Candidates: 14 crystals of three elements. Target formation energy: -2.0382 eV/atom, within 0.1000 eV/atom. Method: PBEsol in GPAW, one candidate at a time. Below, each candidate appears with its known mean atomic mass.

\begin{tabular}{lr}
\hline
candidate & mean atomic mass (u) \\
\hline
ScTaO4 (P2\_1) & 48.32 \\
ZnHgS2 (P6\_3mc) & 82.52 \\
MgCuBi (half-Heusler) & 98.94 \\
InAgS2 (P3m1) & 71.70 \\
TiSi3O8 (P3m1) & 21.68 \\
Ni8Si5Ge3 (Cm) & 51.74 \\
HfTiSe4 (I4\_1/amd) & 90.37 \\
CaTa2Pb2 (P4/nmm) & 163.28 \\
TaNiSi (half-Heusler) & 89.24 \\
MgCd2O3 (P3m1) & 49.52 \\
ScVB2 (Pmn2\_1) & 29.38 \\
Ta2IrW (P4/mmm) & 184.49 \\
GeSn2C (R3m) & 80.52 \\
WMoO6 (P42\_12) & 46.97 \\
\hline
\end{tabular}

Among crystals of three elements, a higher mean atomic mass mostly goes with a higher formation energy. Earlier results show this. The choice of candidate follows it.

The first candidate is MgCuBi. Its formation energy comes out at -0.1495 eV/atom.

Too high. TiSi3O8, with a lower mean atomic mass of 21.68 u, comes next. It yields -2.7909 eV/atom.

By a linear estimate, the target lies near a mean atomic mass of 43.70 u. The next candidate is WMoO6 (46.97 u), the closest left. It gives -2.0715 eV/atom.

This is the crystal that was looked for. The search took three runs.